Our aim is a crystal with an effective hole mass of 0.253 mₑ, within 0.030 mₑ, among 11 crystals of space group P3m1 that contain nitrogen. We calculate candidates one after the other with PBE in VASP.

The candidates and their band gaps, known from earlier calculations, appear in the table.

\begin{tabular}{lr}
\hline
candidate & band gap (eV) \\
\hline
ScAl3Ga2N6 & 2.7 \\
Al7BN8 & 3.9 \\
Al3In5N8 & 0.3 \\
YAl7N8 & 2.6 \\
AlB3N4 & 3.6 \\
Y3Al2BN6 & 1.7 \\
Al5In2BN8 & 0.9 \\
Y3Al2InN6 & 1.2 \\
ScAl2Ga3N6 & 2.4 \\
Sc2Ga3InN6 & 0.7 \\
AlGa2In3N6 & 0.3 \\
\hline
\end{tabular}

For crystals of space group P3m1 that contain nitrogen, earlier results show that the effective hole mass mostly rises with the band gap, with a larger band gap giving a larger effective hole mass. This steers the search.

The search begins with Y3Al2InN6. Its effective hole mass is 0.481 mₑ. To bring the value down, we take Sc2Ga3InN6, a crystal with a smaller band gap of 0.7 eV. The result is 0.616 mₑ. Sc2Ga3InN6 does not follow the rule of thumb: its result moves away from the target. Other factors besides band gap play a part, and we keep searching. To bring the value down, we take Al3In5N8, a crystal with a smaller band gap of 0.3 eV. The result is 0.268 mₑ. This crystal meets the criterion, and the search closes.